# Finding the wanted density among crystals that contain silicon

The task is to find, among 11 crystals that contain silicon, one whose density is 3.82 g/cm³, within 0.20 g/cm³. I calculate candidates one by one with PBE in the unnamed plane-wave code.

The table below lists the mean atomic mass of each candidate, which is already known.

| candidate | structure | mean atomic mass (u) |
|---|---|---|
| SiCl | Fd-3m | 32 |
| SiCl | rock salt | 32 |
| SiC | P4_12_12 | 20 |
| CuSi3 | Cu3Au type | 37 |
| Nb3Si2O | P6_3/mmc | 58 |
| LuBeSi4 | F-43m | 49 |
| Si4Ge | R-3m | 37 |
| Si3B | Pmmn | 24 |
| SiO2 | P4_32_12 | 20 |
| WSi2 | I4/mmm | 80 |
| Si3F2 | P-3m1 | 24 |

I let earlier results for crystals that contain silicon guide the choice. In those, the density is mostly higher where the mean atomic mass is higher.

1. I start with SiC, which gives 3.19 g/cm³.
2. The result falls short, so a crystal with a higher mean atomic mass comes next. For Si3F2 (24 u) I get 1.69 g/cm³.
3. Si3F2 goes the wrong way, contrary to the rule of thumb. The mean atomic mass alone does not decide the result. Since the result lies below the target, I pick Si4Ge, whose mean atomic mass is higher at 37 u. It gives 2.92 g/cm³.
4. A straight line through the last two results puts the target at a mean atomic mass of about 47 u. Of the crystals left, LuBeSi4 comes nearest (49 u), and it gives 3.71 g/cm³.

It falls within the tolerance, so this crystal is the one, found after four runs.